## Matching a set value of band gap in a screen of crystals of space group Cm that contain phosphorus

The search concerned 10 crystals of space group Cm that contain phosphorus. A band gap of 1.368 eV, with a tolerance of 0.060 eV, was to be found, and the candidates were calculated one at a time at the PBE level with CP2K 2026.2.

Known values of the mean atomic mass for the candidates are listed as follows.

| candidate | mean atomic mass (u) |
|---|---|
| Al3Ga2As3P2 | 51 |
| Hf5P2CN2 | 99 |
| TaWMoAs2P | 107 |
| AlGaIn4AsP5 | 65 |
| GaIn3P4 | 67 |
| Al5GaAsP5 | 36 |
| Al2AsP | 40 |
| Ga3InP4 | 56 |
| Al3In3Sb3As2P | 81 |
| Al2Ga6As7P | 64 |

In earlier results for crystals of space group Cm that contain phosphorus, candidates with a higher mean atomic mass mostly showed a smaller band gap. The search is directed accordingly.

1. For TaWMoAs2P, calculated first, the result was 0.000 eV.
2. Since the last result was too low, a candidate with a lower mean atomic mass was taken. For Ga3InP4 (56 u), 0.895 eV was obtained.
3. The value falls short of the target. Accordingly, Al2AsP, whose mean atomic mass is lower at 40 u, was calculated next and yielded 1.556 eV.
4. A linear estimate from the last two results indicated a mean atomic mass of about 45 u. The nearest remaining candidate, Al3Ga2As3P2 (51 u), yielded 1.482 eV.

The search was ended without a match. From the results obtained so far and the rule by which the search was guided, the mean atomic mass of the wanted crystal is expected to lie between 51 u and 56 u, but none of the untried candidates falls in that interval. The closest result was obtained for Al3Ga2As3P2, with 1.482 eV.